**Screening crystals with the half-Heusler structure that contain silicon for minimum optical phonon frequency**

Among 13 crystals with the half-Heusler structure that contain silicon, one with a minimum optical phonon frequency of 209.98 cm⁻¹, to within 4.00 cm⁻¹, is sought. Each candidate is calculated in turn with PBE in Quantum ESPRESSO. For each candidate, the mean atomic mass is known in advance:

| candidate | mean atomic mass (u) |
|---|---|
| VCoSi | 46.0 |
| PdPtSi | 109.9 |
| NiMoSi | 60.9 |
| IrMoSi | 105.4 |
| PtMoSi | 106.4 |
| TiPtSi | 90.3 |
| VNiSi | 45.9 |
| NiRuSi | 62.6 |
| NiPtSi | 94.0 |
| HfPtSi | 133.9 |
| HfNiSi | 88.4 |
| ZrPtSi | 104.8 |
| CoMoSi | 61.0 |

Among crystals with the half-Heusler structure that contain silicon, a higher mean atomic mass has mostly gone with a lower minimum optical phonon frequency in earlier results. The search uses this to pick the next candidate. A first calculation for TiPtSi yields 247.33 cm⁻¹. With the value too high, the next candidate is PtMoSi, with a higher mean atomic mass (106.4 u). It yields 209.71 cm⁻¹. This crystal satisfies the target, and no further candidates are needed.